# A search over biaxial strain in the (0001) plane for a target density of Si5Ge (P3m1)

The question here is which biaxial strain in the (0001) plane gives Si5Ge (P3m1) a density of 2.796 g/cm³, within 0.009 g/cm³. We calculate the density with PET-OMAD-S, using UPET. Only the settings -2, -1, 0, +1 and +2 % are open to us for calculations.

The search starts at 0 %, where the result is 2.889 g/cm³. So far the result is too high. We know that stretching a crystal usually lowers its density. This points to +2 %, which yields 2.800 g/cm³. The result falls within the tolerance, so no further run is needed.